Selection by volume per atom within a set of crystals that contain magnesium

Among 10 crystals that contain magnesium, which one has a volume per atom of 14.38 Å³? The tolerance is 0.80 Å³. Candidates are calculated one after another with MACE-MPA-0+D3(BJ) in MACE 0.3.16. The known mean atomic mass of each candidate is given in the following table.

```
candidate   structure  mean atomic mass (u)
MgZnPI           P3m1                    62
MgZn3O4          Amm2                    36
MgWO4            P2/c                    45
MgCdO2          P-4m2                    42
MgZnHgTe3          Cm                   112
Mg2ZnCd2S5       Imm2                    50
MgZnCdTe3      P6_3mc                    97
Mg3Zn2CdO6       P3m1                    34
Mg5Zn2O7         C2/m                    26
MgSn3O4          Amm2                    56
```

Among crystals that contain magnesium, a higher mean atomic mass mostly goes with a larger volume per atom. The search uses this rule to choose the next candidate.

The calculation for Mg2ZnCd2S5 comes first. It yields 22.87 Å³. This is too high. A crystal with a lower mean atomic mass is next: Mg5Zn2O7, with 26 u. It gives 9.51 Å³. The value is below the target. The next candidate needs a higher mean atomic mass. MgCdO2 has 42 u and gives 14.09 Å³. This matches the target of 14.38 Å³ within the tolerance. It is the crystal that was sought.